Which of 8 crystals that contain magnesium has a band gap of 2.71 eV, within 0.05 eV, is determined by calculating the band gap for one candidate at a time with mTASK in VASP. The crystal structures had been relaxed beforehand with HSE06.

The mean atomic mass is already known for each candidate and is listed below.

| candidate | structure | mean atomic mass (u) |
|---|---|---|
| MgSnBiP | I2_12_12_1 | 96 |
| MgMnW2O8 | P2 | 48 |
| MgSiAs2 | I-42d | 51 |
| Mg2PN3 | Cmc2_1 | 20 |
| MgGeAsP | I2_12_12_1 | 51 |
| Mg2InAgS4 | I-42m | 50 |
| Ca3Mg5C16 | Fmmm | 18 |
| Mg2C3 | Pnnm | 17 |

Among crystals that contain magnesium, a higher mean atomic mass has mostly gone with a smaller band gap in earlier results. The choice of candidate is guided by this.

Calculation of the first candidate, MgSnBiP, yields 1.08 eV.

As the last value lies below the target, MgSiAs2, with a lower mean atomic mass of 51 u, follows. It yields 2.42 eV.

A straight-line estimate through the last two results gives a mean atomic mass of about 41 u. The nearest remaining candidate, MgMnW2O8 (P2) at 48 u, yields 2.64 eV.

A lower mean atomic mass is sought because the last value is too low. The candidate Mg2PN3 (20 u) is taken and gives 5.92 eV.

For the target of 2.71 eV, the mean atomic mass of the wanted crystal is placed between 20 u and 48 u by the results so far and the search rule. No remaining candidate was found in this range. Of the four runs made, the closest result was given by MgMnW2O8 (P2), at 2.64 eV.